The question to be answered is at which strain along [001] under uniaxial stress the mean nearest-neighbour distance of NiPtSiGe (Pmn2_1) reaches 2.4031 Å, within 0.0006 Å. It is answered by calculations with PBEsol in VASP 6.6.1. The settings at which a calculation may be performed are restricted to -1.6, -0.8, 0, +0.8 and +1.6 %.

The first run, at 0 %, gives 2.3985 Å.

It is known that stretching a crystal usually moves its atoms apart. With the current value too low, the setting is therefore moved to +1.6 %, and 2.4041 Å is obtained.

The results at 0 % and +1.6 % bracket the target. A run is therefore made at +0.8 %, between the two, and 2.4013 Å is found.

No setting meets the tolerance. The neighbouring settings +0.8 % and +1.6 % give results on either side of 2.4031 Å, and the nearer of them, from +1.6 %, is 2.4041 Å. Linear interpolation between the two places the target at about +1.31 %.